Uniaxial stress of Al2CS (R3m) and the strain along [1-100] under uniaxial stress required for a given value

The uniaxial stress of Al2CS (R3m) is to be brought to -1.05 GPa, within 0.20 GPa, by adjusting the strain along [1-100] under uniaxial stress. Each run is a PBE calculation in GPAW. Only the settings -1, -0.5, +0.5 and +1 % may be used for the runs.

The initial run is made at +1 % and gives 1.86 GPa. The search has so far produced a value that is too high. Because more stretching needs more tensile stress, it proceeds to +0.5 %, where the result is 0.93 GPa. Drawing a straight line through the two latest results gives roughly -0.56 %. The run is made at -0.5 %, the nearest available, and returns -0.94 GPa. This falls within the tolerance of the target, so the search ends.

All runs are summarised in the table below, in chronological order.

| strain (%) | uniaxial stress (GPa) |
|---|---|
| 1 | 1.86 |
| 0.5 | 0.93 |
| -0.5 | -0.94 |